## Finding the pressure at which Hf3SnO8 (P-43m) reaches a target density

I looked for the pressure that brings the density of Hf3SnO8 (P-43m) to 9.790 g/cm³, within 0.020 g/cm³, using SevenNet-l3i5 in SevenNet 0.13.0 and trying one setting after another. Bear in mind that the calculations can be set up at 0, 2.5, 5 and 10 GPa and at no other settings.

To begin with I tried 0 GPa, which gave 9.583 g/cm³. The value so far was too low, and since pressure raises the density, the next setting had to lie on the side that corrects this. I chose 5 GPa, which gave 9.799 g/cm³. Since this lies within the tolerance, the search was complete after two runs.